# Step by step: reaching a chosen electron affinity in ZnGa2S4 (I-42m) by changing the thickness of a film with (101) faces

At which thickness of a film with (101) faces does the electron affinity of ZnGa2S4 (I-42m) reach 4.505 eV, within 0.010 eV? We answer this with calculations using PBEsol in GPAW 26.7.0. Runs are available at 4.7, 9.3, 14 and 18.6 Å and at no other settings.

To begin, we try 14 Å. The result is 4.431 eV. This falls short of the target. To find out which way to move, we make a second run at 4.7 Å, which gives 4.263 eV. The last step took us further from the target, so we try 18.6 Å, on the other side. It gives 4.498 eV. This result is close enough to the target, so the search stops after three runs.